# Identification of a crystal with a specified formation energy among crystals that contain selenium

Among 10 crystals that contain selenium, a crystal is sought whose formation energy is −0.82 eV/atom, to within 0.02 eV/atom. For this purpose the formation energy is calculated candidate by candidate with PBEsol using VASP. The mean atomic mass of each candidate is already known and is listed in the table below.

```
candidate            mean atomic mass (u)
Cd3TeSe2 (P6_3mc)                     104
Mg3Zn5CdSe9 (P31m)                     68
Ag2HgSnSe3S (Cm)                      101
Zn2BeSeS2 (Imm2)                       47
HgPb2Se3 (Immm)                       142
HgPb3Se4 (Pm)                         142
HgPbSe (P4/nmm)                       162
Sn2Pb2TeSe2S (Pmmm)                   121
Ta2NbVSe16 (I422)                      88
Zn2Sn2SeS3 (Pm)                        68
```

The choice is guided by a trend seen in earlier results for crystals that contain selenium: among them, a higher mean atomic mass mostly goes with a higher formation energy.

The calculation is first performed for Ag2HgSnSe3S, yielding a formation energy of −0.21 eV/atom. A crystal with a lower mean atomic mass is needed because the last value is too high. The choice falls on Zn2BeSeS2 (mean atomic mass 47 u), which gives −0.83 eV/atom. With this, the crystal that was sought has been found.